Searching crystals that contain vanadium for a target mean nearest-neighbour distance

Goal: find, among 11 crystals that contain vanadium, a crystal whose mean nearest-neighbour distance is 2.399 Å within 0.030 Å. Calculations use r2SCAN in VASP, one candidate at a time. Known mean atomic mass for all candidates:

| candidate | structure | mean atomic mass (u) |
|---|---|---|
| Zr2HfVN4 | C2/m | 58.49 |
| V4AlGaBi2O16 | P1 | 40.60 |
| VWSi4 | C2/m | 57.85 |
| TiVW2Se8 | Cmm2 | 91.52 |
| Hf2TiVO8 | Cm | 48.65 |
| V2Ga | I4/mmm | 57.20 |
| LiV4BiO12 | P-1 | 33.98 |
| Nb3VO8 | Pmmm | 38.14 |
| Nb2VN3 | P-62m | 46.46 |
| VRuSi2 | P4/mmm | 52.05 |
| V2NiPt5Si8 | Pm | 85.04 |

Earlier results for crystals that contain vanadium show that those with a higher mean atomic mass mostly have a larger mean nearest-neighbour distance. This guides the choice among the candidates.

Starting with TiVW2Se8, the result is 2.450 Å. The result lies above the target, so the search moves to a lower mean atomic mass. V2NiPt5Si8, at 85.04 u, gives 2.405 Å. V2NiPt5Si8 meets the target with 2.405 Å, after two runs.